Using PBE in CP2K, we searched for the biaxial strain in the (110) plane giving a volume per atom of 15.277 Å³ for BaZrO3 (cubic perovskite), to within 0.030 Å³. The search was limited to the settings for which runs were possible, namely -1, 0, +1 and +2 %.

At -1 %, the first result was 15.058 Å³. So far the value had been too low. As stretching a crystal usually gives it more volume, the search continued at 0 %, where the result was 15.261 Å³. This met the target of 15.277 Å³ within the tolerance after two runs in total.